For SrSe (rock salt), runs with PBEsol in VASP search for the biaxial strain in the (001) plane that brings the maximum zone-centre phonon frequency without LO shift to 141.58 cm⁻¹, within 0.60 cm⁻¹. At settings other than 0, +1, +2 and +3 %, no runs can be done.

At 0 %, the first run gives 136.97 cm⁻¹. With the first run at a limit of the range and its value too low, the remaining choices all lie on one side. The run at +2 % yields 145.49 cm⁻¹. Drawing a straight line through the last two points puts the target near +1.1 %, so +1 % comes next and gives 141.39 cm⁻¹. This falls within the tolerance, so the search for 141.58 cm⁻¹ ends with three runs.